Searching tin-doped crystals that contain arsenic for a wanted substitution energy

Here we ask which of 12 tin-doped crystals that contain arsenic comes within 0.070 eV of a substitution energy of 0.665 eV. Calculations with PET-OMat-S in UPET 0.3.1 are run for one candidate after another.

Earlier calculations provide the change in volume per atom of every candidate, as listed here.

| candidate | crystal structure | defect | change in volume (%) |
|---|---|---|---|
| GaIn2As3 | P3m1 | Sn-doped, cell of 24 atoms | 0.7 |
| Ga3Sb2As | I-4m2 | Sn-doped, cell of 30 atoms | 1.3 |
| B5Sb2AsP2 | R3m | Sn-doped, cell of 30 atoms | −0.1 |
| AlGa2AsP2 | P3m1 | Sn-doped, cell of 24 atoms | 2.3 |
| Al4As3P | R3m | Sn-doped, +3% biaxial strain in the (0001) plane, cell of 32 atoms | 0.7 |
| AlAsN2O | Cc | Sn-doped, cell of 30 atoms | 3.1 |
| Al3In5As4P4 | Cm | Sn-doped, cell of 32 atoms | 0.2 |
| Al2In4SbAs5 | Cm | Sn-doped, cell of 24 atoms | 2.8 |
| GaAlAs2 | P-4m2 | Sn-doped, cell of 32 atoms | 1.7 |
| In2SbAs | P3m1 | Sn-doped, cell of 36 atoms | 0.0 |
| Al3SbAs2 | Imm2 | Sn-doped, cell of 30 atoms | 0.2 |
| In4SbAsP2 | P-42m | Sn-doped, cell of 32 atoms | 0.2 |

We can use what earlier results tell us about tin-doped crystals that contain arsenic. In these, the ones with a larger change in volume per atom mostly also have a higher substitution energy, and this steers the search.

We begin with Sn-doped AlAsN2O, which gives 4.566 eV. We are too high, which points to a crystal with a smaller change in volume per atom. With −0.1 %, Sn-doped B5Sb2AsP2 fits, and it gives 0.537 eV. A straight line through the last two results puts the target at a change in volume per atom of about 0.0 %. Of the candidates left, Sn-doped In2SbAs comes nearest (0.0 %), and it gives 0.699 eV. That makes this crystal the one we wanted, and the search is done.